Which of the 12 crystals that contain nickel has a transverse speed of sound of 3.470 km/s? A result within 0.060 km/s is accepted, and the transverse speed of sound is obtained for each candidate separately from EAM calculations in LAMMPS. For each candidate, the mean nearest-neighbour distance has been calculated previously. These values are collected in the table.

```json
[
  {"candidate": "FeCoNi2 (P-3m1)", "mean nearest-neighbour distance (Å)": 2.504},
  {"candidate": "Ni2Pd (C2/c)", "mean nearest-neighbour distance (Å)": 2.553},
  {"candidate": "FeCo2Ni (P2/m)", "mean nearest-neighbour distance (Å)": 2.505},
  {"candidate": "CoNiPt4 (P4/nmm)", "mean nearest-neighbour distance (Å)": 2.603},
  {"candidate": "FeNiPt2 (P4/mmm)", "mean nearest-neighbour distance (Å)": 2.602},
  {"candidate": "Ni3Pd (P4/mmm)", "mean nearest-neighbour distance (Å)": 2.506},
  {"candidate": "Fe2Co3Ni3 (Pmc2_1)", "mean nearest-neighbour distance (Å)": 2.503},
  {"candidate": "Al3CoNi (R3m)", "mean nearest-neighbour distance (Å)": 2.490},
  {"candidate": "FeNi2 (P2/m)", "mean nearest-neighbour distance (Å)": 2.436},
  {"candidate": "NiCu (P4/mmm)", "mean nearest-neighbour distance (Å)": 2.515},
  {"candidate": "NiCuPt (P3m1)", "mean nearest-neighbour distance (Å)": 2.526},
  {"candidate": "NiAg2 (Immm)", "mean nearest-neighbour distance (Å)": 2.758}
]
```

The selection is guided by earlier results for crystals that contain nickel, in which a larger mean nearest-neighbour distance mostly accompanies a lower transverse speed of sound.

1. For Fe2Co3Ni3, taken first, the transverse speed of sound comes out as 2.650 km/s.
2. The value lies below the target. A candidate with a smaller mean nearest-neighbour distance is therefore needed, and FeNi2, with 2.436 Å, is calculated, giving 3.866 km/s.
3. From a linear estimate based on the last two results, the target should be met at a mean nearest-neighbour distance near 2.458 Å. The closest candidate left is Al3CoNi, with 2.490 Å, for which 3.478 km/s is obtained.

This crystal meets the target within the tolerance, and no further candidates are examined after three runs.